For SnO2 (rutile), we search for the biaxial strain in the (110) plane that gives a phonon-limited electron mobility at 300 K normal to the strained plane of 360.02 cm²/(V s) within 4.00 cm²/(V s). The runs use r2SCAN in VASP 6.6.1. Mobilities combine HSE06 bands (VASP) with GGA electron–phonon couplings (Quantum ESPRESSO). Calculations are available only at 0, +1.2, +2.4 and +3.6 %.

At 0 %, the result is 327.58 cm²/(V s).

The search began at an end of the available settings. That result falls short of the target. The next candidate is +1.2 %, on the only side left. It yields 358.59 cm²/(V s). The target is reached within the tolerance. In total, two runs were made.